The aim is to find, among 15 crystals that contain magnesium, one with a mean nearest-neighbour distance of 2.5878 Å, within 0.0300 Å. Candidates are calculated one at a time with PBEsol in the unnamed code. The mean atomic mass of each candidate is already known and is listed below.

| candidate | structure | mean atomic mass (u) |
|---|---|---|
| Mg3Zn2HgO6 | P3m1 | 41.7 |
| Mg3Hg3Te4Se2 | P3m1 | 111.9 |
| Mg3Zn2Se5 | I4/mmm | 59.9 |
| MgGa3Ni4 | R-3m | 58.5 |
| MgZnSi2N4 | Pc | 25.2 |
| MgCd2HgSe4 | I-42m | 95.7 |
| MgZnS2 | Pmc2_1 | 38.5 |
| MgHgTe2 | I-42d | 120.0 |
| Y3Mg3CuAg2 | Amm2 | 68.8 |
| MgCo3O4 | P2/m | 33.1 |
| Mg2Cd4SeS5 | P3m1 | 61.5 |
| MgV2O4 | I4_1/amd | 27.2 |
| Mg2TaAlO6 | Fm-3m | 35.3 |
| MgMnSeS | R3m | 47.6 |
| MgPb6Se7 | R-3m | 130.0 |

Among crystals that contain magnesium, a higher mean atomic mass has mostly gone with a larger mean nearest-neighbour distance in earlier results. The search uses this as a guide.

Starting with Mg3Hg3Te4Se2, the mean nearest-neighbour distance comes out as 2.7163 Å.

Since the result is too high, MgCd2HgSe4 is chosen for its lower mean atomic mass (95.7 u). It gives 2.5978 Å.

With the target of 2.5878 Å met within the tolerance, this crystal is the one that was looked for.